Formation energy among crystals that contain oxygen

Using r2SCAN in the unnamed code, the formation energy of 9 crystals that contain oxygen is calculated one candidate at a time until one lies within 0.050 eV/atom of -2.307 eV/atom.

The following table lists the mean atomic mass of each candidate, which is already available.

| candidate | mean atomic mass (u) |
|---|---|
| Nb2O5 (C2/c) | 37.97 |
| TiO2 (Pbcn) | 26.62 |
| V2O5 (Pmmn) | 25.98 |
| Li2O2 (P6_3/mmc) | 11.47 |
| CaO (CsCl type) | 28.04 |
| HfO2 (cotunnite) | 70.16 |
| ZrO2 (cotunnite) | 41.07 |
| TiO2 (baddeleyite) | 26.62 |
| SrO (zinc blende) | 51.81 |

The choice is guided by earlier results for crystals that contain oxygen, in which a higher mean atomic mass mostly coincides with a lower formation energy.

1. A first calculation for CaO gives -2.742 eV/atom.
2. Being below the target, this calls for a lower mean atomic mass. Li2O2, at 11.47 u, gives -1.528 eV/atom.
3. A linear estimate from the last two results places the target near a mean atomic mass of 22.10 u. The closest remaining candidate is V2O5 (Pmmn), at 25.98 u, with -2.466 eV/atom.

For the target of -2.307 eV/atom, the computed values and the search rule place the required mean atomic mass between 11.47 u and 25.98 u. No remaining candidate has mean atomic mass in this range, so the search was stopped after three runs. The nearest value obtained was -2.466 eV/atom, for V2O5 (Pmmn).